### Target longitudinal speed of sound within crystals of space group C2/c

The task is to find, among 10 crystals of space group C2/c, one whose longitudinal speed of sound is 3.283 km/s within 0.100 km/s. Calculations use PBEsol in the unnamed plane-wave code, one crystal at a time.

Earlier calculations give the following mean nearest-neighbour distance for the candidates.

```
candidate,mean nearest-neighbour distance (Å)
YBiO4,2.099
TiO2,1.805
Fe5B2,2.038
YNbO4,1.951
Ge3TeSe2,2.792
AlInS2,2.432
Rb2KF3,2.716
AlInSe2,2.586
LaNbO4,1.973
CaCdSi2O6,1.747
```

Among crystals of space group C2/c, a larger mean nearest-neighbour distance has mostly gone with a lower longitudinal speed of sound in earlier results, and the choice follows this. The first candidate is CaCdSi2O6. Its longitudinal speed of sound comes out at 5.970 km/s. Too high. Next comes AlInS2, with a larger mean nearest-neighbour distance of 2.432 Å, giving 3.234 km/s. This is the crystal the search was for, and no further candidate is checked.